Which of 11 films with (0001) faces that contain tin has a work function of 4.442 eV, to within 0.070 eV? To answer this, the work function is calculated with PBEsol in GPAW for one candidate at a time.

The table below lists the mean nearest-neighbour distance of each candidate, taken from earlier calculations.

| candidate | crystal structure | film | mean nearest-neighbour distance (Å) |
|---|---|---|---|
| BaGe2Sn(0001) | – | 8 Å, Ge at the surface | 2.91 |
| Ga10Sn3C2(0001) | – | 12 Å, Sn at the surface | 2.20 |
| Li5Sn2(0001) | R-3m | 13.2 Å | 2.80 |
| MoSn2(0001) | P6_222 | 4.9 Å | 2.76 |
| Mn3Sn(0001) | P6_3/mmc | 4.2 Å | 2.51 |
| Cu3Sn(0001) | P6_3/mmc | 4.2 Å | 2.59 |
| BaGa2Sn(0001) | – | 8 Å, Ga at the surface | 2.94 |
| SnSb(0001) | – | 7 Å, Sn at the surface | 2.86 |
| In2Ag2Sn(0001) | – | 12 Å, Sn at the surface | 2.83 |
| GaMo6Sn(0001) | – | 9 Å, Ga at the surface | 2.65 |
| Ge2Sn2F(0001) | – | 14 Å, H-capped, F at the surface | 2.29 |

Previous results for films with (0001) faces that contain tin indicate that the work function is mostly smaller where the mean nearest-neighbour distance is larger. This relation informs the selection.

1. Li5Sn2(0001) is calculated first and gives 3.427 eV.
2. This result is too low, so a crystal with a smaller mean nearest-neighbour distance is taken next: Cu3Sn(0001), with a mean nearest-neighbour distance of 2.59 Å. It gives 4.487 eV.

With this value, the crystal meets the target of 4.442 eV and the search is complete after two runs.